The aim is to identify, among 8 crystals of space group P4/nmm, a crystal whose electronic permittivity is 4.90 within 0.10. Calculations with PBEsol in Quantum ESPRESSO are performed on one candidate at a time. The band gaps of the candidates are known from previous calculations and are given below.

```
candidate  band gap (eV)
BaCuSeF            1.315
BaCuSF             1.474
YClO               4.859
LaCuSeO            1.442
SrClF              5.727
LaCuSO             1.562
LaClO              3.983
PbBrF              2.461
```

Among crystals of space group P4/nmm, previous calculations indicate that a larger band gap generally accompanies a lower electronic permittivity. The search is directed accordingly.

For LaCuSO, the first candidate, the electronic permittivity is found to be 7.69. As the result is too high, YClO is chosen next, its band gap of 4.859 eV being larger. It produces 4.42. A linear estimate based on the last two calculations gives a band gap of approximately 4.375 eV. The search continues with LaClO, whose band gap of 3.983 eV is the nearest available, and obtains 4.46. As the result is too low, PbBrF is chosen next, its band gap of 2.461 eV being smaller. It produces 5.54. Taken together with the guiding rule, the results place the band gap of the desired crystal between 2.461 eV and 3.983 eV, in keeping with the target of 4.90. No candidate yet to be examined has a band gap in this range, and the search therefore concluded without a result. Of the crystals computed, LaClO came closest, with 4.46.